### Finding the right density among crystals that contain carbon

Among 8 crystals that contain carbon, one was sought with a density of 7.52 g/cm³, within 0.30 g/cm³. The PBE calculations, run in SIESTA 5.4.2, took one candidate at a time. Each candidate's mean atomic mass was already available and is listed below.

```
candidate  structure  mean atomic mass (u)
TiWC2           P3m1                 63.93
Sn7C           P-43m                105.37
Al2CS            R3m                 24.51
TiSiC2           R3m                 24.99
LiC        rock salt                  9.48
ZrTaCN        P4/mmm                 74.55
Nb2WCN2         P3m1                 68.28
CrMoC          I-4m2                 53.32
```

This rule held for crystals that contain carbon in earlier results: those with a higher mean atomic mass mostly had a higher density. It shaped the order of the search.

The first candidate was Nb2WCN2, with a density of 10.43 g/cm³. The value was too high, pointing to a lower mean atomic mass. The next candidate, TiSiC2 with 24.99 u, gave 3.47 g/cm³. The last two points, on a straight line, placed the target at a mean atomic mass of about 50.18 u. Among those left, CrMoC with 53.32 u came closest. Its result was 7.85 g/cm³. That was where the search stopped. Both the earlier results and the guiding rule pointed to a mean atomic mass between 24.99 u and 53.32 u, but none of the remaining candidates sat in that window. CrMoC had come closest, at 7.85 g/cm³.